Target: a minimum direct gap of 4.137 eV, within 0.100 eV. Candidates: 12 crystals of four elements. Method: PBEsol in Quantum ESPRESSO 7.5, one crystal per run.

The volumes per atom of the candidates, known from earlier calculations, are as follows:

| candidate | structure | volume per atom (Å³) |
|---|---|---|
| Zn2CdHgS4 | R3m | 22.026 |
| Y2Sc2InN5 | C2/m | 12.717 |
| K2CuSbCl6 | Fm-3m | 26.014 |
| BaBiBrO2 | I4mm | 22.145 |
| HgPbSeS | P3m1 | 31.045 |
| ZnCd2SeS2 | I-4m2 | 23.820 |
| Sr2TaGaO6 | I4/m | 12.177 |
| Sr2ZrTiO6 | Amm2 | 13.147 |
| YSc2InN4 | P2/m | 12.301 |
| AlGaB2N4 | Amm2 | 8.215 |
| ScAlSi2O7 | C2 | 10.460 |
| LaYAl2O6 | I-42m | 10.447 |

Earlier results for crystals of four elements show that those with a larger volume per atom mostly have a smaller minimum direct gap. We use this to guide the choice of the next candidate.

Run 1: ScAlSi2O7, giving 4.730 eV. That is above the target, so the next candidate should have a larger volume per atom: Sr2ZrTiO6, whose volume per atom is 13.147 Å³. It gives 3.099 eV. According to a straight line through the two most recent results, the target corresponds to a volume per atom of about 11.437 Å³. The candidate closest to this value is Sr2TaGaO6, with 12.177 Å³, and it produces 4.168 eV. This is close enough to the target, and the search among the candidates ends here after three runs.